A search over films that contain tellurium for a target ionisation energy

Take 11 films that contain tellurium. We look for an ionisation energy of 5.64 eV, with a tolerance of 0.06 eV. We calculate one crystal after another with LAK in VASP. Before these calculations, the crystal structures had been relaxed. The method for that was PBEsol.

Here is the band gap of each candidate. We know these from earlier calculations.

| candidate | crystal structure | film | band gap (eV) |
|---|---|---|---|
| Ge2Sb2Te5(010) | Cm | 6.0 Å | 0.399 |
| Mg2TeS(11-20) | – | 9 Å, S at the surface | 3.549 |
| BiSbTe2Se(010) | Cm | 4.2 Å | 1.500 |
| Hg2TeSe(110) | – | 9 Å, Te at the surface | 0.770 |
| Zn5TeSeS3(100) | Imm2 | 7.9 Å | 2.102 |
| Pb3Te2Se(110) | I4/mmm | 12.7 Å | 1.363 |
| Sn3Te2Se(10-10) | P-3m1 | 15.1 Å | 0.214 |
| CdPbTeSe(11-20) | P3m1 | 6.9 Å | 1.902 |
| GaTlTe2(101) | I4/mcm | 10.5 Å | 0.869 |
| Pb2TeSe(11-20) | R-3m | 4.4 Å | 1.544 |
| CdHgTeSe(11-20) | – | 9 Å, Se at the surface | 1.062 |

For films that contain tellurium, a larger band gap mostly goes with a higher ionisation energy. That is what earlier results show. So it guides which candidate we pick. The search begins with GaTlTe2(101). Its ionisation energy is 4.82 eV. That is too low. So we want a crystal whose band gap is larger. We take Zn5TeSeS3(100), with a band gap of 2.102 eV. It gives 5.31 eV. The result is too low, so the next band gap should be larger. Mg2TeS(11-20) has 3.549 eV. It gives 6.40 eV. Look at the window first. By our rule and the results, the band gap we want sits between 2.102 eV and 3.549 eV. Now look at what is left to try. Nothing untried lands between those two values. The nearest result came from Zn5TeSeS3(100), with 5.31 eV.